Searching crystals that contain cobalt for a target density of states at the Fermi level

Which of 8 crystals that contain cobalt had a density of states at the Fermi level of 1.37 states/eV per atom, within 0.03 states/eV per atom? To find out, we calculated the density of states at the Fermi level of one candidate at a time, using LDA in the unnamed code. Earlier calculations had given us the volume per atom for each candidate. The table below lists them.

```
candidate     structure  volume per atom (Å³)
CoSb6Se2          P-62m                 23.07
FeCoNiPt           Pmmm                 11.55
CoSb6Te2          P-62m                 25.17
MnCoNiW            Fmmm                 11.21
MnCoNiPt           Pmmm                 11.48
CoNiCuPt           Pmmm                 11.56
CoNiSi     half-Heusler                 11.96
CoSb6S2           P-62m                 21.93
```

Our choice was guided by earlier results for crystals that contain cobalt. In those, a larger volume per atom had mostly come with a lower density of states at the Fermi level. We began with MnCoNiPt and obtained a density of states at the Fermi level of 1.07 states/eV per atom. This was too low, so next we chose a crystal with a smaller volume per atom: MnCoNiW, whose volume per atom is 11.21 Å³. It gave 1.36 states/eV per atom. Its result fell within the tolerance of the target, and we ended the search after two runs.